This part of the data set records a search for the thickness of a film with (100) faces that brings the minimum direct gap of MgZnO2 (Pmn2_1) to 2.21 eV, to within 0.01 eV, using calculations with PBE+D3 in CP2K. The geometries come from an earlier relaxation with PBE and were kept as they were for the present calculations. Because runs are possible only at 5, 6.6, 8.3 and 9.9 Å, any setting outside this list lies beyond what the data set can address.

At 8.3 Å, the starting point, the calculation yields 2.11 eV.

The result is too low, but one run cannot show which way the setting should change, so the next calculation is done at 5 Å. It gives 2.21 eV.

This is within the tolerance of the target, so the search ended here after two runs.